**SnBiSbS4 (I-4m2): finding the pressure that gives the wanted volume per atom**

The task is to find the pressure that brings the volume per atom of SnBiSbS4 (I-4m2) to 24.90 Å³, within 0.06 Å³. Calculations with PBE in VASP 6.6.1 answer it. We restrict the search to 0, 1, 2 and 3 GPa, since the setup allows runs at these settings only.

We begin with a run at 0 GPa, which gives 25.81 Å³. The last run leaves the value too high. It is known that pressure lowers the volume per atom. Accordingly, the next run takes 1 GPa, giving 25.33 Å³. A straight line through the last two runs reaches the target at about 1.9 GPa. The nearest available setting is 2 GPa, and it gives 24.90 Å³. This is within the tolerance, so the search ends.